A search over crystals that contain carbon for a given density

We want to find, among 9 crystals that contain carbon, one with a density of 3.292 g/cm³, give or take 0.400 g/cm³. I calculate the density with RPBE in VASP 6.6.1 for one candidate after the other. For every candidate the mean atomic mass is already available, as shown in the following table.

| candidate | mean atomic mass (u) |
|---|---|
| Sc2CN (R-3m) | 28.98 |
| ZrHfC2 (P4/mmm) | 73.43 |
| NbC (rock salt) | 52.46 |
| HfTa3C4 (Pm-3m) | 96.17 |
| TaNbC (P3m1) | 95.29 |
| ScZnAlC2 (P-4m2) | 32.27 |
| Ta3WC2 (P3m1) | 125.12 |
| SiC (zinc blende) | 20.05 |
| LuYIr6BC3 (P-6m2) | 122.00 |

In earlier results for crystals that contain carbon, the ones with a higher mean atomic mass were mostly also the ones with a higher density, and that guided the order of the search.

Starting with NbC, the result was 7.641 g/cm³.

The value is too high, so the next choice was SiC, whose mean atomic mass is lower at 20.05 u. It came out at 3.131 g/cm³.

Since that is close enough to 3.292 g/cm³, this crystal is the one the search was meant to find, and the search ends after two runs.